**Matching a target band gap within crystals that contain caesium**

Goal: among 16 crystals that contain caesium, one with a band gap of 8.837 eV, within 0.300 eV. Candidates run one by one with HSE06@PBE in GPAW 26.7.0. Before these runs, each structure was relaxed with LDA. The candidates, with mean atomic mass as already known:

| candidate | mean atomic mass (u) |
|---|---|
| Cs4WTeO6 (P3) | 78 |
| CsPb2Br5 (I4/mcm) | 118 |
| Cs2ZnS2 (Ibam) | 79 |
| CsGaF4 (I-4m2) | 46 |
| CsPb2I5 (I4/mcm) | 148 |
| CsKH2F4 (I422) | 31 |
| Cs2Cd2Sb2SeS5 (Cm) | 81 |
| Cs2HfF6 (P-3m1) | 62 |
| CsBiF6 (R-3) | 57 |
| CsK2Cl3 (C2/m) | 53 |
| CsLiPb2Cl6 (P4/mmm) | 77 |
| Cs2TeCl6 (Fm-3m) | 67 |
| Cs4BrCl3 (Pmmm) | 90 |
| Cs5KCl6 (C2/m) | 76 |
| CsPbBr3 (Pnma) | 116 |
| Cs2Pb2Br3Cl3 (Cm) | 103 |

In earlier results for crystals that contain caesium, the band gap is mostly smaller when the mean atomic mass is higher. This is used to pick candidates.

1. Cs4BrCl3 first: 5.977 eV.
2. The result is too low, so CsBiF6 follows, its mean atomic mass lower at 57 u. Result 5.183 eV.
3. With CsBiF6 the result moved away from the target. So mean atomic mass is not all that counts, and the search continues. We are below the target, so a crystal with a lower mean atomic mass comes next. For CsKH2F4, with 31 u, the value is 8.672 eV.

That meets the target. The search ends with this crystal after three runs.